The aim of this series of runs is to find the biaxial strain in the (001) plane at which the mean nearest-neighbour distance of NiGe (Pnma) reaches 2.3369 Å, within 0.0010 Å. Each run is a PBEsol calculation in VASP 6.6.1. Runs can be carried out at -1, 0, +1 and +2 % and at no other settings.

The first run, at 0 %, gives 2.3236 Å.

The value so far was too low, and since stretching a crystal usually moves its atoms apart, the search moved to +1 %, which gave 2.3305 Å.

A straight line through the last two runs reaches the target at about +1.9 %. The nearest available setting is +2 %, and the run there gives 2.3375 Å.

This is within the tolerance of the target, so the search ended here after three runs.

Each run mentioned in this section appears in the table below, arranged in the order of execution.

```
strain (%)  mean nearest-neighbour distance (Å)
0                                        2.3236
1                                        2.3305
2                                        2.3375
```